For KTaO3 (cubic perovskite), we look for the biaxial strain in the plane normal to [111] that gives an energy above the undeformed crystal of 3.0 meV/atom (within 0.8 meV/atom). Calculations with PBE in the unnamed plane-wave code will tell us. The answer must come from the settings we can actually run. Those are +0.5, +1, +1.5 and +2.5 %, and only those.

Run one, at +1.5 %, gives 6.3 meV/atom. Physics tells us that the energy rises as the crystal is deformed further. The value is too high, so we step to +1 %. The result is 2.8 meV/atom. That meets the tolerance. No further runs are needed.